Target for this search: a band gap of 0.650 eV, within 0.080 eV, among 14 crystals that contain nitrogen. The candidates are calculated one by one with LDA in ABINIT. All calculations start from geometries relaxed with PBE.

For all candidates, the mean atomic mass is available in advance. The values are as follows.

| candidate | structure | mean atomic mass (u) |
|---|---|---|
| Sn2SN2 | P6_3/mmc | 59.50 |
| MoTeBr2N2 | P-6m2 | 68.56 |
| YScInN3 | I4mm | 48.45 |
| ScGaN2 | P4/mmm | 35.67 |
| NbMoN2 | P3m1 | 54.22 |
| Ti2Si2SN4O | Cm | 25.60 |
| MgZn2N2 | P-3m1 | 36.62 |
| Ge2N2O | Cmc2_1 | 37.85 |
| YSc2InN4 | I-4m2 | 43.71 |
| SrN2 | I4/mmm | 38.54 |
| YSc2AlN4 | I-4m2 | 32.73 |
| Sn3N4 | Fd-3m | 58.88 |
| TaV2N3 | P-6m2 | 54.14 |
| YAl3N4 | Cmmm | 28.23 |

In earlier work on crystals that contain nitrogen, crystals with a higher mean atomic mass have mostly shown a smaller band gap. The next candidate is chosen with this in mind.

For NbMoN2, the first candidate, the calculation gave 0.000 eV. As the value is too low, the search moved to a lower mean atomic mass, choosing YSc2InN4 (43.71 u). The calculation gave 0.697 eV. The result matches the target of 0.650 eV, so this is the crystal that was looked for. The search took two runs.